# Locating a crystal with a chosen shear modulus among crystals that contain titanium

This protocol describes a search through 9 crystals that contain titanium for a shear modulus of 16 GPa, within 4 GPa. The candidates are calculated one by one with UPET 0.3.1 at the PET-OMat-S level.

For each candidate, the formation energy is known from previous calculations, as listed here.

```
candidate            formation energy (eV/atom)
Ti4GaBiC2 (P-6m2)                         -0.64
Ti2TaNbSi8 (C222)                         -0.54
TiGa2Ag (Heusler)                         -0.08
TiWSi4 (F222)                             -0.45
TiNbAl3Co3 (P-4m2)                        -0.28
TiPdSi2 (Pmn2_1)                          -0.52
TiNb3N4 (Pmm2)                            -1.23
Ti6AgAu (Fm-3m)                           -0.09
TiAl3CoNiRh2 (Amm2)                       -0.78
```

Earlier results for crystals that contain titanium show that those with a higher formation energy mostly have a lower shear modulus. This guides the choice of the next candidate.

Run 1: TiNb3N4, which gives 154 GPa. Too high. The next candidate should have a higher formation energy, so we take TiNbAl3Co3, whose formation energy is -0.28 eV/atom. Result: 56 GPa. The result is above the target. We therefore choose a candidate with a higher formation energy, namely TiGa2Ag (-0.08 eV/atom), and obtain 16 GPa. Hence this crystal is the one we set out to find, and the search ends.